Screening crystals of space group Pm-3n for a given volume per atom

Among 12 crystals of space group Pm-3n, I looked for one with a volume per atom of 15.6 Å³ (within 0.2 Å³), calculating candidates one by one with PBE in Quantum ESPRESSO.

Each candidate's mean atomic mass, which was available beforehand, is given below.

| candidate | mean atomic mass (u) |
|---|---|
| Nb3Rh | 95.4 |
| V3Ga | 55.6 |
| V3Sb | 68.6 |
| V3Sn | 67.9 |
| Ta3Sb | 166.2 |
| Nb3Sb | 100.1 |
| V3Ge | 56.4 |
| Nb3Au | 118.9 |
| Nb3Ga | 87.1 |
| LaPd3Se4 | 96.8 |
| Nb3Ir | 117.7 |
| V3Co | 52.9 |

The choice of the next candidate is guided by earlier results for crystals of space group Pm-3n, in which a higher mean atomic mass mostly coincided with a larger volume per atom.

1. The calculation for V3Co, the first candidate, gives 12.5 Å³.
2. Since the result is below the target, I chose a crystal with a higher mean atomic mass, namely Nb3Ga (87.1 u), which gave 17.4 Å³.
3. A linear estimate from the last two results points to a mean atomic mass near 74.5 u. The closest remaining candidate is V3Sb, at 68.6 u, which gives 15.0 Å³.

After three runs, the search has not found a suitable crystal. The results and the guiding rule place the wanted mean atomic mass between 68.6 u and 87.1 u, yet no candidate left to try lies in that interval. The nearest value came from V3Sb, with 15.0 Å³.